Calculations with LDA in CP2K are performed on one candidate at a time to find which of 13 crystals of space group P-43m has an estimated Vickers hardness of 17.2 GPa, within 0.7 GPa. As a starting point, the bulk modulus of each candidate, as determined in earlier calculations, is shown below.

| candidate | bulk modulus (GPa) |
|---|---|
| Si7Ge | 94.08 |
| SiGe7 | 76.26 |
| Al4PN3 | 157.33 |
| In4SbP3 | 62.38 |
| Si3Sn5 | 59.84 |
| Si5Ge3 | 88.59 |
| GaIn3P4 | 75.02 |
| SiGe4Sn3 | 61.55 |
| Ga4SbAs3 | 66.71 |
| B4P3N | 199.97 |
| B4As3N | 174.28 |
| Ga4P3N | 105.29 |
| Al4Sb3As | 60.11 |

Earlier results indicate that, within crystals of space group P-43m, the estimated Vickers hardness mostly rises with the bulk modulus: those with a higher bulk modulus have a higher estimated Vickers hardness. The search was directed on this basis.

The first crystal examined is Ga4SbAs3, and its estimated Vickers hardness is 6.1 GPa. To raise the result, a crystal with a higher bulk modulus is selected: Al4PN3 (157.33 GPa). Its calculation yields 13.6 GPa. The value is too low, and B4As3N, having a higher bulk modulus of 174.28 GPa, is therefore examined. It gives 23.9 GPa. No further crystal was identified. From the results obtained so far and the rule used to guide the search, the desired crystal is expected to have a bulk modulus between 157.33 GPa and 174.28 GPa, yet none of the remaining candidates falls in this interval. The closest value was found for Al4PN3, at 13.6 GPa.